**On the strain along [110] under uniaxial stress required for a given uniaxial stress of La2PbS4 (I-42d)**

For La2PbS4 (I-42d), the strain along [110] under uniaxial stress is sought at which the uniaxial stress comes to −1.71 GPa, within 0.10 GPa. Each run is a calculation with PET-MAD-S 1.6+D3(BJ) in UPET 0.3.1. The set of settings at which calculations were possible is limited to -3, -1.5, +1.5 and +3 %.

Calculated at −1.5 %, the value is −0.83 GPa.
At this stage the result is too high. It is known that more stretching needs more tensile stress, and the search therefore moves to −3 %. This setting gives −1.68 GPa.
With this result inside the tolerance, the search is complete after two runs.